**Identification of a crystal with the required transverse speed of sound among crystals of space group P2_1/c**

Which of 13 crystals of space group P2_1/c has a transverse speed of sound of 3.56 km/s, within 0.05 km/s? Candidates are calculated one after another with MACE-MPA-0 in MACE. The table below lists the mean nearest-neighbour distance of every candidate, as obtained in earlier calculations.

```
candidate,mean nearest-neighbour distance (Å)
YScTi2O6,1.9983
TaVO4,1.9938
MgSc2GeO6,1.9594
TaRuS4,2.3879
TaRuSe4,2.5177
HfNbO4,2.0732
TaFeO4,1.9944
HfO2,2.0804
Cd2SiGeO6,1.9285
ZnNiS4,2.1952
HfTaO4,2.0489
CaMg2WO6,1.9997
TaRuO4,2.0323
```

Earlier results for crystals of space group P2_1/c show that those with a larger mean nearest-neighbour distance mostly have a lower transverse speed of sound. This is used to guide the choice of candidates. A transverse speed of sound of 3.17 km/s is obtained for TaRuO4, the first candidate. The result is too low. Cd2SiGeO6, whose mean nearest-neighbour distance is smaller at 1.9285 Å, follows and gives 3.87 km/s. The linear estimate based on the last two results is a mean nearest-neighbour distance of 1.9745 Å. MgSc2GeO6, with 1.9594 Å, is the closest candidate left, and 4.36 km/s is obtained. The result for MgSc2GeO6 moved away from the target, against the rule of thumb, so the mean nearest-neighbour distance is not all that counts. The search is continued. Since the value is too high, CaMg2WO6 is calculated next for its larger mean nearest-neighbour distance of 1.9997 Å. The result is 3.58 km/s. The crystal sought is thus identified after four runs.